To find which of 11 films with (11-20) faces has an ionisation energy of 4.44 eV within 0.06 eV, candidates are calculated one at a time with PW91 in SIESTA. The table below lists the band gap of every candidate, taken from earlier calculations.

| candidate | crystal structure | film | band gap (eV) |
|---|---|---|---|
| Si(11-20) | P6_3/mmc | 7.6 Å, H-capped | 1.8 |
| Mg2Zn2TeSe3(11-20) | – | 8 Å, Te at the surface | 2.2 |
| MgZnO2(11-20) | R-3m | 7.5 Å | 0.9 |
| Al2Ga5In3N10(11-20) | – | 8 Å, Al at the surface | 1.1 |
| Cd2SeS(11-20) | R-3m | 4.0 Å | 1.2 |
| In2PN(11-20) | P3m1 | 9.7 Å | 0.4 |
| Mg2TeS(11-20) | – | 9 Å, S at the surface | 2.8 |
| CuCl(11-20) | wurtzite | 5.7 Å | 2.2 |
| MgSe(11-20) | wurtzite | 6.3 Å | 2.8 |
| MgZnSe2(11-20) | – | 8 Å, Se at the surface | 2.3 |
| SiPbC2(11-20) | P3m1 | 5.1 Å | 0.3 |

Among films with (11-20) faces, a larger band gap has mostly gone with a higher ionisation energy in earlier results, and the search uses this as a guide. Starting with CuCl(11-20), the ionisation energy comes out at 5.56 eV. To bring the value down, a crystal with a smaller band gap is chosen: In2PN(11-20), at 0.4 eV. It gives 5.05 eV. Since the value is too high, the search turns to a smaller band gap, choosing SiPbC2(11-20) (0.3 eV). It gives 4.48 eV. The result for SiPbC2(11-20), 4.48 eV, meets the target, ending the search after three runs.